I am looking for the strain along [11-20] under uniaxial stress at which the mean nearest-neighbour distance of W4SeS7 (P3m1) comes to 2.4231 Å (within 0.0008 Å), using rev-vdW-DF2 in VASP 6.6.1. For this question I am limited to the settings -3, -2, -1 and 0 %, and I cannot place runs between them.

My first calculation was at 0 %. The result is 2.4278 Å. The value so far was too high. Since stretching a crystal usually moves its atoms apart, I moved to −1 %, on the side this points to, and obtained 2.4227 Å. This is within the tolerance, so I stopped the search after two runs.